**Determination of the biaxial strain in the (10-10) plane that sets the mean nearest-neighbour distance of Ta2NbN3 (P-6)**

Calculations with PBE in VASP 6.6.1 determine which biaxial strain in the (10-10) plane brings the mean nearest-neighbour distance of Ta2NbN3 (P-6) to 2.0724 Å, within 0.0009 Å. The available settings are restricted to -2.25, -1.5, -0.75 and 0 %.

Run 1 is made at 0 %. Result: 2.0899 Å. The current value is too high. Since stretching a crystal usually moves its atoms apart, the next run moves to -0.75 %, which gives 2.0837 Å.

The last two runs define a straight line that meets the target at about -2.12 %. At -2.25 %, the nearest setting available, the result is 2.0721 Å. The result matches 2.0724 Å within the tolerance. The search ends here.